Which of 13 crystals of space group Cm has a minimum optical phonon frequency of 64.4 cm⁻¹, within 3.0 cm⁻¹? Candidates are calculated one after another with PET-OMat-S in UPET 0.3.1. Each candidate's bulk modulus, taken from earlier calculations, is shown in the following table.

| candidate | bulk modulus (GPa) |
|---|---|
| MnCoPt2B2 | 156.1 |
| AlCuAg2 | 103.0 |
| Ni3Sn2Sb2 | 98.0 |
| Ni7PtSi8 | 166.3 |
| Si8Ge5C3 | 90.3 |
| TaNb3C2N2 | 232.8 |
| Al2Ga2SbAs3 | 58.2 |
| TaNbC2 | 299.0 |
| Zr3Hf2MoN6 | 249.9 |
| AlGa5Sb4As2 | 48.5 |
| TaNb3Bi2As2 | 131.3 |
| Ti3VSi8 | 135.6 |
| Nb3Co6AgW3 | 208.6 |

Within crystals of space group Cm, earlier results link a higher bulk modulus to a higher minimum optical phonon frequency in most cases, which guides the choice of candidates.

1. The first candidate is Zr3Hf2MoN6, with a minimum optical phonon frequency of 128.4 cm⁻¹.
2. Since the result exceeds the target, Si8Ge5C3 follows, its bulk modulus being lower at 90.3 GPa. The result is 54.6 cm⁻¹.
3. On a straight line through the previous two results, the target falls at a bulk modulus of about 111.5 GPa. Next is AlCuAg2 (103.0 GPa), giving 65.6 cm⁻¹.

This is the crystal the search was looking for, found after three runs.